# Search over pressure for a chosen volume per atom of Ba2CuI2Cl4 (I4/mmm)

I want to know at which pressure the volume per atom of Ba2CuI2Cl4 (I4/mmm) reaches 32.66 Å³, within 0.20 Å³. I answer this with PBE calculations in the unnamed plane-wave code. The available runs cover 0, 1, 2, 3 and 4 GPa and nothing in between.

Starting at 1 GPa, I obtain 33.66 Å³. At this point the value was too high, and it is known that pressure lowers the volume per atom. Following that, I tried 2 GPa, which gave 32.59 Å³.

This lies close enough to the target of 32.66 Å³, and I stopped after two runs. By interpolation between runs, the value would be exactly 32.66 Å³ at about 1.93 GPa.